Which of the crystals that contain potassium has the band gap we are after?

Here the goal is a band gap of 3.38 eV, to within 0.10 eV, and the candidates are 12 crystals that contain potassium. Using PBEsol in VASP, we calculate them one at a time.

The formation energy of every candidate is known from previous calculations. Here they are:

<table>
<tr><th>candidate</th><th>structure</th><th>formation energy (eV/atom)</th></tr>
<tr><td>KYCuO3</td><td>Imm2</td><td>−1.959</td></tr>
<tr><td>K2Li2AsBr</td><td>R3m</td><td>−0.740</td></tr>
<tr><td>K2PtBr4</td><td>P4/mmm</td><td>−1.234</td></tr>
<tr><td>KNa4AgSb2</td><td>R-3m</td><td>−0.368</td></tr>
<tr><td>KNa2AlF6</td><td>Fm-3m</td><td>−3.006</td></tr>
<tr><td>KNaHf4Bi2O12</td><td>Pmm2</td><td>−2.773</td></tr>
<tr><td>K4Li4Te3S</td><td>I4mm</td><td>−1.099</td></tr>
<tr><td>KLaSiCO6</td><td>Pmn2_1</td><td>−2.416</td></tr>
<tr><td>KNaNb2O6</td><td>Pmm2</td><td>−2.618</td></tr>
<tr><td>KMnAuS2</td><td>I-4m2</td><td>−0.533</td></tr>
<tr><td>KCeIrO4</td><td>I4mm</td><td>−1.931</td></tr>
<tr><td>KAuTe</td><td>P6_3/mmc</td><td>−0.626</td></tr>
</table>

For crystals that contain potassium, earlier results show that formation energy and band gap tend to move in opposite directions: a higher formation energy mostly means a smaller band gap. We use this to pick the next candidate.

1. We start with KNa2AlF6, which comes out at 5.32 eV.
2. That is too high, so the next pick has a higher formation energy: KYCuO3, at −1.959 eV/atom. It gives 0.00 eV.
3. The linear estimate from the last two results is a formation energy of about −2.624 eV/atom. That makes KNaNb2O6, with −2.618 eV/atom, the nearest remaining match, and it gives 1.95 eV.
4. The value lies below the target. A crystal with a lower formation energy should help, so KNaHf4Bi2O12 (−2.773 eV/atom) is next, giving 3.40 eV.

That matches the target of 3.38 eV, so this crystal is the one the search was after.